### Which number of layers brings AlHO2 (Cmc2_1) to the wanted electron affinity?

This report tracks a search: we vary the number of layers for AlHO2 (Cmc2_1) until its electron affinity reaches 1.177 eV within 0.007 eV, calculating with PBEsol in Quantum ESPRESSO 7.5. All structures have already been relaxed with r2SCAN+D3(BJ), and we use them as they are. At present the workflow accepts just the settings 1, 2, 3 and 5 layers.

We begin with a run at 5 layers, which gives 1.158 eV.

At the outermost setting the first run gives a value that is too low. The remaining candidates all lie on one side, and the next run, with 2 layers, gives 1.180 eV. This is within the tolerance, so the search ends.